Which share of Ge replaced by Si gives GeSnO4 (Immm) the wanted formation energy

The task was to set the share of Ge replaced by Si so that GeSnO4 (Immm) had a formation energy of −1.767 eV/atom, within 0.020 eV/atom. Calculations with PBE in GPAW answered it. The available settings were 0, 25, 50, 75 and 100 %. No others could be used.

The first run was at 100 %. It gave −1.956 eV/atom. The first run had used the setting at one end of the range. Its result was too low. Only settings on one side were left. The next was 50 %. It gave −1.775 eV/atom. That fell within the tolerance. No further run was needed.